**Tuning Bi2Sb2Te5Se (Cm) to a chosen mean nearest-neighbour distance by varying the strain along [010] under uniaxial stress**

Using VASP 6.6.1 with PBE+D3(BJ), we search for the strain along [010] under uniaxial stress at which Bi2Sb2Te5Se (Cm) has a mean nearest-neighbour distance of 2.998 Å, to within 0.001 Å. Runs can be done at 0, +1.5, +3 and +4.5 %, but not at any setting in between or beyond.

We start at 0 % and get 2.989 Å. Physics helps here: stretching a crystal usually moves its atoms apart. As the current value is too low, we move to +1.5 %. The result is 2.994 Å. A straight line through the last two runs reaches the target at about +2.7 %. The nearest available setting is +3 %, which gives 2.997 Å. This result is close enough, so no further runs are needed.